Calculations with r2SCAN in GPAW 26.7.0 are used to find the strain along [001] under uniaxial stress at which Sn (diamond) has a mean nearest-neighbour distance of 2.840 Å, to within 0.001 Å. The choice is limited to -0.8, 0, +0.8 and +1.6 %, because runs were possible only at these settings.

A first run at 0 % results in 2.837 Å.

Up to this point the value was too low. It is known that stretching a crystal usually moves its atoms apart, so the search moved to +0.8 % and obtained 2.840 Å. This is within the tolerance, so the search ended after two runs.